## Searching crystals that contain cobalt for a target density of states near the Fermi level

This part of the data set looks for a crystal among 10 crystals that contain cobalt whose density of states near the Fermi level is 1.2 states/eV per atom, to within 0.1 states/eV per atom. Candidates are calculated one after the other with PBE in FLEUR. The geometries come from an earlier relaxation with LDA and were kept as they were for the present calculations.

Each candidate's mean atomic mass was already known, and these values are collected below.

| candidate | mean atomic mass (u) |
|---|---|
| Fe3Co4 (R-3m) | 57.61 |
| TaCo3CuW (R3m) | 100.86 |
| Fe2CoPtB2 (Fmm2) | 64.55 |
| NbAl6Co (C2/m) | 39.22 |
| ZnCo6GeC2 (P4/mmm) | 51.56 |
| CoMo3 (Cmmm) | 86.70 |
| CoCu3 (Cmmm) | 62.39 |
| Co2Pd (CdI2 type) | 74.76 |
| InCoCu (P3m1) | 79.10 |
| CoNiSiGe (Pmc2_1) | 54.59 |

The choice of candidates followed a trend seen in earlier results for crystals that contain cobalt, where a higher mean atomic mass mostly comes with a higher density of states near the Fermi level.

A first calculation, for CoMo3, returns 0.7 states/eV per atom.

The result is too low. A crystal with a higher mean atomic mass is chosen next, namely TaCo3CuW, with 100.86 u, and the calculation gives 1.3 states/eV per atom.

With this the search ended, since this crystal meets the target of 1.2 states/eV per atom, after two runs in total.